We look among 11 crystals of three elements for a quasiparticle mass enhancement of 1.075, within 0.020. The quasiparticle mass enhancement is computed for a single candidate at a time, using PBEsol+DMFT in w2dynamics. A separate method, r2SCAN, was used earlier to relax the crystal structures. The calculations assume a paramagnet at 600 K.

For each candidate, the maximum lasting d-shell moment comes from earlier calculations. They are listed here.

```
candidate  structure  max. lasting moment of a d shell (μB)
AlCoGe      P4_2/mmc                                   0.11
Ta7NbN8        P-6m2                                   0.00
Mn3Al2Re        Amm2                                   0.58
Ti3AlN4        Pm-3m                                   0.09
ZrNbC2          R-3m                                   0.05
TiAl2Pt       P4/mmm                                   0.16
TiCoGe         P-62m                                   0.29
Al2NiPt5      I4/mmm                                   0.45
ScFeCo          Imma                                   1.33
Ni4Si5Ge3      P-43m                                   0.02
In3NiAg         P3m1                                   0.01
```

Earlier results give a useful hint, at least for crystals of three elements. The maximum lasting d-shell moments and quasiparticle mass enhancements mostly move together. So a candidate with a larger maximum lasting d-shell moment likely has a larger quasiparticle mass enhancement.

We start with AlCoGe. The result is 1.219. Too high. Ta7NbN8 has a smaller maximum lasting d-shell moment, namely 0.00 μB, so it comes next. It gives 1.010. Fitting a straight line to the last two results gives a maximum lasting d-shell moment of about 0.03 μB. So Ni4Si5Ge3 is next, at 0.02 μB. Its result is 1.075. This is the crystal the search was looking for.